## Minimum direct gap of Ga2InP3 (I-4m2) and the biaxial strain in the (110) plane required for a given value

At what biaxial strain in the (110) plane does the minimum direct gap of Ga2InP3 (I-4m2) reach 1.162 eV, within 0.020 eV? Calculations with RPBE in GPAW 26.7.0 are used to answer this. The geometries were taken from an earlier relaxation with PBEsol. Calculations are available at the following settings only: 0, +0.75, +1.5 and +2.25 %.

A first run at 0 % gives 1.391 eV. At the extreme setting used first, the value was too high. This leaves only the settings on one side to be tried. The run at +0.75 % gives 1.300 eV.

The last step went the right way but not far enough, so the next run is at +2.25 %, further on. It gives 1.112 eV. Drawing a straight line through the two latest results gives roughly +1.85 %. The run is made at +1.5 %, the nearest available, and returns 1.206 eV. No available setting meets the target. Settings +1.5 % and +2.25 % are adjacent and bracket 1.162 eV, yet both miss it by more than the tolerance. The nearer result, 1.206 eV, comes from +1.5 %, and a straight line between the two results crosses the target at roughly +1.85 %.

For reference, the runs are set out below in the order in which they were made.

| strain (%) | minimum direct gap (eV) |
|---|---|
| 0 | 1.391 |
| 0.75 | 1.300 |
| 2.25 | 1.112 |
| 1.5 | 1.206 |